# Screening crystals that contain sulfur for a target transverse speed of sound

Which of 10 crystals that contain sulfur has a transverse speed of sound of 1.615 km/s within 0.040 km/s? The transverse speed of sound is calculated with Stillinger-Weber in LAMMPS, one candidate at a time.

The known mean atomic mass of the candidates is as follows:

<table>
<tr><th>candidate</th><th>structure</th><th>mean atomic mass (u)</th></tr>
<tr><td>Zn5CdTe5S</td><td>P3m1</td><td>92.4</td></tr>
<tr><td>Cd5HgSeS5</td><td>P31m</td><td>83.5</td></tr>
<tr><td>Hg2SeS</td><td>Cc</td><td>128.1</td></tr>
<tr><td>Zn5HgS6</td><td>Pm</td><td>60.0</td></tr>
<tr><td>Hg5TeSe2S2</td><td>Imm2</td><td>135.3</td></tr>
<tr><td>CdS</td><td>P6_3mc</td><td>72.2</td></tr>
<tr><td>Cd2TeS</td><td>I-42d</td><td>96.1</td></tr>
<tr><td>Zn3Hg2SeS4</td><td>Imm2</td><td>80.5</td></tr>
<tr><td>Cd3Hg3SeS5</td><td>P3m1</td><td>98.2</td></tr>
<tr><td>ZnCd3Te3S</td><td>R3m</td><td>102.2</td></tr>
</table>

Previous results for crystals that contain sulfur link a higher mean atomic mass mostly to a lower transverse speed of sound, and the choice is based on this. Cd3Hg3SeS5 comes first and gives 2.176 km/s. Being too high, the result calls for a higher mean atomic mass. Hg2SeS, with 128.1 u, gives 1.631 km/s. This is the crystal sought, and the search ends.